**Which of the crystals of three elements meets a target density**

Target: a density of 1.29 g/cm³, within 0.20 g/cm³. Candidates: 14 crystals of three elements. Method: r2SCAN+D4 in the unnamed plane-wave code, one candidate per run.

The mean atomic mass is already known for every candidate:

```
candidate         structure  mean atomic mass (u)
Zn3CdSe4              I-42m                    78
MgCd5As4              P-42m                    89
Zn4SeS3               P-43m                    55
CsCN                   Amm2                    53
Mg3Cd3As4             P-43m                    71
NaLiH2               P4/mmm                     8
Bi4Se3S3               P2/m                   117
GaAlAs2                P3m1                    62
RbMgF3     cubic perovskite                    33
RbAsF6                  R-3                    34
Al3BAs4               P-43m                    49
InAu3O2                Cmme                   123
H8C13O                 P2/c                     8
In2AsP                 P3m1                    84
```

Within crystals of three elements, earlier results indicate that the density is mostly higher where the mean atomic mass is higher. This guides which candidate comes next. The first candidate is In2AsP, with a density of 5.19 g/cm³. Too high, so the search moves to a lower mean atomic mass and takes RbMgF3 (33 u), which yields 4.16 g/cm³. A lower mean atomic mass should lower the result, so NaLiH2 (8 u) follows and gives 1.19 g/cm³. The search ends here. This crystal meets the target of 1.29 g/cm³.